At which pressure does the lattice parameter c of ZnS (wurtzite) reach 6.15 Å, within 0.01 Å? I ran PBEsol calculations in VASP 6.6.1 to find out. The runs are limited to the following settings: 0, 2.5, 5 and 10 GPa.

The first calculation, at 10 GPa, gives 6.02 Å. Pressure usually shortens the lattice parameters. Given that the value is too low, 5 GPa is the sensible next setting, and it gives 6.10 Å. A straight line through the last two runs reaches the target at about 1.9 GPa. The nearest available setting is 2.5 GPa, which gives 6.15 Å. That meets the target of 6.15 Å within the tolerance. The search is finished.